We seek, among 9 point defects in crystals that contain aluminium, a crystal whose change in volume per atom is -1.3 %, to within 0.2 %. Candidates are calculated one after another with GFN1-xTB in tblite 0.8.0. For each candidate, the distance to the site's neighbours is already known from previous calculations. The table below shows these values.

| candidate | crystal structure | defect | mean distance to neighbours (Å) |
|---|---|---|---|
| Al2AsP | P3m1 | Be-doped, cell of 48 atoms | 2.31 |
| AlGaAsP | I2_12_12_1 | Te-doped, cell of 32 atoms | 2.69 |
| AlGa3As2P2 | Pm | 8.33% Si, +1.6% biaxial strain in the (001) plane | 2.32 |
| Al3GaAs3P | R3m | In-doped, cell of 32 atoms | 2.61 |
| Al2Ga2AsP3 | Pm | 25% Pb, +3.6% biaxial strain in the (100) plane | 2.71 |
| Al2Ga2As3P | P-4m2 | C-doped, cell of 32 atoms | 2.07 |
| Al6SbAs2P3 | P3m1 | 25% Si | 2.48 |
| Al2GaInAsP3 | Cm | Zn-doped, cell of 48 atoms | 2.51 |
| Al5GaAs3P3 | P3m1 | Pb-doped, cell of 48 atoms | 2.73 |

For point defects in crystals that contain aluminium, previous results link the two properties. A larger distance to the site's neighbours usually comes with a larger change in volume per atom. This guides the choice.

The first candidate is Pb-doped Al5GaAs3P3. Its change in volume per atom comes out as 2.5 %.

The result exceeds the target. We therefore turn to Be-doped Al2AsP, whose distance to the site's neighbours of 2.31 Å is smaller. Its value is -1.3 %.

The tolerance is satisfied. The search ends with this crystal.